## Searching crystals of two elements for a target Fermi velocity

Using rVV10 in VASP, we look through 10 crystals of two elements one by one for a Fermi velocity of 3.29 ×10⁵ m/s, within 0.20 ×10⁵ m/s. The geometries used here come from an earlier relaxation with r2SCAN.

The following table lists the candidates together with their mean atomic mass, known beforehand.

| candidate | mean atomic mass (u) |
|---|---|
| TiSi (Cmmm) | 37.98 |
| TlBi (zinc blende) | 206.68 |
| AlMo2 (I4/mmm) | 72.96 |
| NbW (Cmme) | 138.37 |
| TiMo3 (R-3m) | 83.93 |
| WGe2 (I4/mmm) | 109.70 |
| Cr2Al (I4/mmm) | 43.66 |
| AlAu2 (I4/mmm) | 140.31 |
| NbN (NiAs type) | 53.46 |
| AlP (NiAs type) | 28.98 |

Earlier results for crystals of two elements show that those with a higher mean atomic mass mostly have a higher Fermi velocity, which guides the choice.

We start with TlBi, which gives 7.49 ×10⁵ m/s. Too high, then, so we look for a lower mean atomic mass and pick WGe2 (109.70 u). The result is 4.52 ×10⁵ m/s. The last two results, taken on a straight line, reach the target at a mean atomic mass of approximately 69.54 u. The candidate closest to this value is AlMo2 (72.96 u), for which the result is 3.32 ×10⁵ m/s. That matches the target of 3.29 ×10⁵ m/s, and the search stops after three runs.